This section determines the thickness of a film with (11-20) faces for which AlInAs2 (P3m1) has a mean nearest-neighbour distance of 2.482 Å, with a tolerance of 0.002 Å. The calculations were done with VASP 6.6.1 at the HSE06 level. Calculations are available only at the following settings: 4.1, 8.3, 12.4 and 16.6 Å.

A first calculation at 4.1 Å yields 2.449 Å. Because the first run was made at an end setting and gave a value below the target, the search can continue on one side only. The next run uses 8.3 Å and gives 2.481 Å. This is within the tolerance, and the search ends.